## Search among crystals that contain gold for a set maximum atomic spin moment

The task is to find a maximum atomic spin moment of 0.82 μB, within 0.10 μB, among 12 crystals that contain gold. Candidates are calculated one at a time using LAK in VASP 6.6.1. Before these calculations, all structures were relaxed with a different method, PBE. Earlier calculations give the density of states near the Fermi level of each candidate:

| candidate | structure | DOS within 0.2 eV of the Fermi level (states/eV per atom) |
|---|---|---|
| Mn2NiAuSb2 | R3m | 0.19 |
| FeNiAu2 | P4/mmm | 0.91 |
| Cs2MnAuCl6 | P-3m1 | 0.45 |
| Mn2NiAuPb2 | R3m | 0.40 |
| NiAu | WC type | 1.51 |
| Mn2NiAuAs2 | R3m | 0.22 |
| TiAu | Pmma | 0.71 |
| CrAuTe2 | P-3m1 | 0.32 |
| CoAg2Au | Pmm2 | 0.75 |
| Mn2NiAuBi2 | R3m | 0.20 |
| Ni3Au | Cu3Au type | 1.17 |
| Mn4Zn3Au | P4/mmm | 0.40 |

Among crystals that contain gold, a higher density of states near the Fermi level has mostly gone with a smaller maximum atomic spin moment in earlier results, and the search uses this as a guide.

1. The first candidate is FeNiAu2, and its maximum atomic spin moment comes out as 3.39 μB.
2. This is too high, so the next candidate has a higher density of states near the Fermi level: NiAu, with 1.51 states/eV per atom. It gives 0.77 μB.

This crystal falls within the tolerance and is therefore the match. The search took two runs.